I search 11 crystals that contain nitrogen for a density of 12.50 g/cm³, within 0.30 g/cm³, calculating each candidate in turn with HISS+SOC in the unnamed plane-wave code.

The mean atomic mass of all candidates is known beforehand. It is given in the following table.

```
candidate,mean atomic mass (u)
NbGaN2 (P3m1),47.7
NbVN2 (P3m1),43.0
Nb6CN2 (P-31m),66.4
TaAlN (P4/nmm),74.0
V6CN2 (P-31m),38.4
Ta6CN2 (P-31m),125.1
AlWN2 (P3m1),59.7
Al3Ga2InN6 (P3m1),34.9
TaCrN (P4/nmm),82.3
TaWN2 (P3m1),98.2
WMoN2 (P3m1),77.0
```

I choose the next candidate using a trend seen earlier for crystals that contain nitrogen: where the mean atomic mass is higher, the density is mostly higher as well.

For TaWN2, the first candidate, the density comes out as 13.38 g/cm³. Too high, so I move to a lower mean atomic mass and pick TaCrN (82.3 u). The result is 12.66 g/cm³. The result lies within the tolerance, so this crystal is the one sought.